### Finding the biaxial strain in the (0001) plane at which GeSiC2 (R3m) reaches a chosen density

Calculations with PBE in VASP are used to find out which biaxial strain in the (0001) plane brings the density of GeSiC2 (R3m) to 4.16 g/cm³, to within 0.01 g/cm³. No settings other than 0, +0.8, +1.6 and +2.4 % can be used in the calculations.

The value at 0 %, the first setting tried, is 4.35 g/cm³. Because stretching a crystal usually lowers its density, and the value at this point is too high, it makes sense to move to +0.8 %. This run gave 4.28 g/cm³.

Following a straight line through the last two points, the target should be reached at about +2.17 %. At +2.4 %, the closest setting available, the result is 4.16 g/cm³. Since this lies within the tolerance, no further runs are needed.

The following table gathers every run from this section, listed in the order they were made.

| strain (%) | density (g/cm³) |
|---|---|
| 0 | 4.35 |
| 0.8 | 4.28 |
| 2.4 | 4.16 |